Using PET-OMAD-S+D3(BJ) in UPET 0.3.1, I looked for the strain along [100] under uniaxial stress that brings the density of Ge3SnO8 (C2/m) to 6.52 g/cm³, to within 0.01 g/cm³. I should say that runs are possible at -2, -1, 0, +1 and +2 % and at nothing in between.

The first run was at 0 %, with a result of 6.47 g/cm³.

Up to now the value is too low. It is known that stretching a crystal usually lowers its density. Following that, the search moves on to −2 %, where the result is 6.52 g/cm³.

This result is close enough to 6.52 g/cm³, so no further runs are needed. The search took two runs in total.